Determination of the biaxial strain in the (110) plane that yields a prescribed mean nearest-neighbour distance in BaSrTi2O6 (P4mm)

Calculations with PET-OMAD-S in UPET are used to find the biaxial strain in the (110) plane for which BaSrTi2O6 (P4mm) attains a mean nearest-neighbour distance of 2.0792 Å, to within 0.0010 Å. The settings considered here are restricted to -2, -1, 0, +1 and +2 %.

The first run, at 0 %, yields 2.0739 Å. The result falls short of the target. A second run, at +2 %, is needed to establish the direction, and it gives 2.0658 Å.

A linear estimate from the last two runs places the target near −1.3 %. The closest setting available is −1 %, and it yields 2.0791 Å. The search ends at −1 %, which gives 2.0791 Å and satisfies the target, after three runs.

For reference, the runs discussed above are collected in the table below in the sequence in which they were carried out.

```
strain (%)  mean nearest-neighbour distance (Å)
0                                        2.0739
2                                        2.0658
−1                                       2.0791
```